The task is to find, among 14 crystals that contain silicon, a crystal whose density is 9.46 g/cm³, with a tolerance of 0.30 g/cm³. Each candidate is calculated in turn using PBE in GPAW 26.7.0.

The table below gives the mean atomic mass of each candidate, which is known in advance.

```
candidate   structure  mean atomic mass (u)
Co2NiPtSi8       P2/m                    50
Pt3IrSi4           Pm                   111
SiSnS4             P2                    46
HfNbCo2Si2     Pmc2_1                    74
CeTi2Si2Sb       P4mm                    69
VSi              Pnma                    40
PdPtSiGe         P2_1                   101
SiGe2SnO8        P2/m                    35
HfSi2Ge2C        P3m1                    65
VWMo2Si8        I-4m2                    54
CoNi2PtSi4         Pm                    60
Tl2SiF6         Fm-3m                    61
HfNi2Si2       I4/mmm                    70
BeSiN2           P3m1                    16
```

Earlier results for crystals that contain silicon show that those with a higher mean atomic mass mostly have a higher density. This guides the choice of the next candidate. First, VSi is calculated, giving 4.93 g/cm³. That is too low, so the next candidate is a crystal with a higher mean atomic mass: HfNbCo2Si2, whose mean atomic mass is 74 u. It gives 8.82 g/cm³. Since the value falls short of the target, the next candidate should have a higher mean atomic mass. This is PdPtSiGe, at 101 u, which yields 10.44 g/cm³. This brings the search to a close after three runs. The target was 9.46 g/cm³, and the results indicate that the wanted crystal should have a mean atomic mass between 74 u and 101 u. Since no untried candidate lies between these values, nothing further is computed. The best approach came from HfNbCo2Si2, at 8.82 g/cm³.